### Finding the pressure that gives GaB3N4 (Imm2) the wanted volume per atom

This page tracks a search: what pressure brings the volume per atom of GaB3N4 (Imm2) to 9.637 Å³, to within 0.070 Å³? The calculations use r2SCAN+D4 in VASP. We pick the answer from 0, 2, 4, 6 and 8 GPa, because those are the only settings we can run.

Our first run uses 0 GPa and returns 10.449 Å³.

So far the result is too high. We know that pressure lowers the volume per atom, so the next run uses 2 GPa and gives 9.927 Å³.

A straight line through the last two points meets the target at roughly 3.1 GPa. At 4 GPa, the nearest setting, we get 9.591 Å³.

With this result inside the tolerance, the search is complete.